At which share of Te replaced by S does the lattice parameter a of InTe (single layer) come to 4.1917 Å, within 0.0200 Å? Calculations with PBEsol, carried out in GPAW, are used to answer this. A run may be performed at each of the settings 0, 16.7, 50, 83.3 and 100 %, but at no other setting.

The initial calculation at 0 % yields 4.2679 Å. The first run, at the extreme setting, gave a value that was too high, which leaves only one direction open. The run at 16.7 % comes next and yields 4.1923 Å. This result is acceptable within the tolerance, which ends the search.